Screening crystals that contain phosphorus by band gap

Here the search runs over crystals, not settings: 11 crystals that contain phosphorus, each calculated in turn with SCAN in GPAW, until one has a band gap of 1.862 eV within 0.080 eV. The structures used here come from an earlier relaxation with PBEsol, a different method. This table lists the known mean atomic mass of each candidate.

| candidate | structure | mean atomic mass (u) |
|---|---|---|
| GaP | zinc blende | 50 |
| AlGa3P4 | Amm2 | 45 |
| In3SbAsP | P3m1 | 95 |
| Al2AsP | P3m1 | 40 |
| GaIn5P6 | P3m1 | 69 |
| GaInAsP | P3m1 | 73 |
| Cd3AsP | P-6m2 | 89 |
| Al2GaInP4 | I-42m | 45 |
| In3P2N | P3m1 | 70 |
| Al6SbAs3P2 | P31m | 48 |
| AlPO4 | I-4 | 20 |

Earlier results for crystals that contain phosphorus show that those with a higher mean atomic mass mostly have a smaller band gap. We use this to guide the choice.

1. The first candidate is GaInAsP, with a band gap of 0.617 eV.
2. The result is below the target, so we move to a lower mean atomic mass. The crystal GaP, at 50 u, gives 1.853 eV.

That is close enough to the target of 1.862 eV, so this crystal is the answer.